This memo reports a search among 12 crystals of space group Pm-3m that contain fluorine for one with a Young's modulus of 83 GPa, to within 3 GPa. Candidates are calculated one after another with PBEsol using VASP 6.6.1. Below are the candidates with their formation energy, obtained in earlier calculations.

```
candidate  formation energy (eV/atom)
SnPb3F8                        -2.321
Rb4BrF3                        -2.322
Rb4Br3F                        -1.972
BaSr3F8                        -3.945
Sr3CdF8                        -3.499
Cs3LiF4                        -2.481
Cs4Cl3F                        -2.120
Na4Br3F                        -1.811
Na4BrF3                        -2.255
CaPb3F8                        -2.751
Cs3NaF4                        -2.556
K4HF3                          -2.095
```

Among crystals of space group Pm-3m that contain fluorine, a higher formation energy has mostly gone with a lower Young's modulus in earlier results, and the search uses this as a guide.

1. Starting with CaPb3F8 gives a Young's modulus of 74 GPa.
2. The value is below target. A lower formation energy should help, so Sr3CdF8 (formation energy -3.499 eV/atom) was run next and gives 84 GPa.

Since this crystal fits, the search stops after two runs.